Finding the biaxial strain in the (0001) plane that gives Be3CS (P3m1) the wanted mean nearest-neighbour distance

We look for the biaxial strain in the (0001) plane that gives Be3CS (P3m1) a mean nearest-neighbour distance of 1.875 Å, within 0.002 Å, using PBE+D3(BJ) calculations in VASP 6.6.1. The settings that can be run are -3.6, -2.4, -1.2 and 0 %, and nothing in between.

At 0 %, the first run gives 1.902 Å. So far the result is too high, and it is known that stretching a crystal usually moves its atoms apart. The search therefore continues with -1.2 % and obtains 1.888 Å. A straight line through the last two runs reaches the target at about -2.3 %. The nearest available setting is -2.4 %, which gives 1.875 Å. The target of 1.875 Å is now met within the tolerance, and the search is complete.